What we set out to find was the strain along [110] under uniaxial stress that brought the volume per atom of ScTaPd6 (P4/mmm) to 15.19 Å³ within 0.02 Å³, using PBEsol calculations in VASP 6.6.1. Only the settings -3, -1.5, 0, +1.5 and +3 % are admissible for the calculations.

The first run, at 0 %, gave 15.11 Å³.

Since stretching a crystal usually gives it more volume, and our value was too low, we went to +3 % next. It came out at 15.29 Å³.

Joining the last two results with a straight line pointed to about +1.3 % for the target. The run at +1.5 %, the nearest available setting, gave 15.20 Å³.

That fell inside the tolerance, and we were done after three runs.